A screen of crystals that contain germanium by Debye temperature

Which of 8 crystals that contain germanium has a Debye temperature of 248 K, within 10 K? The Debye temperature was calculated for one candidate at a time with r2SCAN in VASP 6.6.1. Values of the volume per atom from earlier calculations are available for all candidates and are shown in the table.

```
candidate         structure  volume per atom (Å³)
GePbSe2              P4/mmm                  26.0
Si7Ge                    Pm                  20.4
PbGeO3     cubic perovskite                  11.3
GeSnS2               P4/mmm                  22.2
Cu2Ge          antifluorite                  14.8
HfMnIrGe              F-43m                  14.6
Si6GeSn                 R3m                  22.0
Si3GeC2              Cmc2_1                  13.2
```

Among crystals that contain germanium, a larger volume per atom has in earlier results mostly gone together with a lower Debye temperature, and the search makes use of this.

1. A first calculation on Si7Ge yields 597 K.
2. The next candidate is GePbSe2, selected for its larger volume per atom of 26.0 Å³, since the previous value was too high. Its result is 252 K.

This is the crystal that was looked for, and the search concludes after two runs.